Among 12 crystals of four elements, the one with a mean nearest-neighbour distance of 2.270 Å, within 0.020 Å, is sought. The mean nearest-neighbour distance is calculated for one candidate at a time, with PET-OMat-S in UPET. The mean atomic mass is already known for each candidate. It is listed below.

| candidate | structure | mean atomic mass (u) |
|---|---|---|
| AlGa2InSb4 | Amm2 | 96 |
| Si3Ge8Sn2Pb | Cm | 79 |
| NiPdBiSb | P3m1 | 124 |
| HfTiSiGe | P2_1/m | 82 |
| MgAg2SiS4 | Pmn2_1 | 50 |
| Ti2CrWC4 | R-3m | 47 |
| Y2TiAlO6 | Fm-3m | 35 |
| HfTaNbN3 | Imm2 | 82 |
| ScRh6C2S2 | Pm | 68 |
| Al2In4Sb3P3 | Cm | 81 |
| In4SbAs2P | Cm | 95 |
| Pt2Ru2Si3Ge | Pm | 94 |

Earlier results for crystals of four elements show that those with a higher mean atomic mass mostly have a larger mean nearest-neighbour distance. This is used to guide the choice.

The first choice is Pt2Ru2Si3Ge, with a result of 2.447 Å.

The result is too high. A lower mean atomic mass is therefore sought. Si3Ge8Sn2Pb is chosen (79 u), and it gives 2.499 Å.

For Si3Ge8Sn2Pb, the value moved the wrong way. The mean atomic mass is therefore not the only factor. The search goes on. Since the last result is too high, the next candidate has a lower mean atomic mass: MgAg2SiS4, at 50 u, giving 2.282 Å.

This is the crystal that was looked for, and the search ends.